We look for the thickness of a film with (001) faces at which LiCl (rock salt) has a band gap of 5.944 eV, within 0.004 eV, using PBE calculations in Quantum ESPRESSO. All structures were taken after a relaxation with PBEsol. Calculations are available only at the following settings: 7.7, 10.2, 12.8 and 15.4 Å.

The search begins at 7.7 Å, with a result of 5.821 eV.

The opening run took the outermost setting and fell short of the target. This leaves a single direction open. Moving to 12.8 Å gives 5.931 eV.

The last step did not go far enough. At 15.4 Å the result is 5.942 eV.

The search is complete, since the result now meets the target of 5.944 eV within the tolerance. It used three runs.

All runs from this section are collected in the following table in the order they were carried out.

\begin{tabular}{lr}
\hline
thickness (Å) & band gap (eV) \\
\hline
7.7 & 5.821 \\
12.8 & 5.931 \\
15.4 & 5.942 \\
\hline
\end{tabular}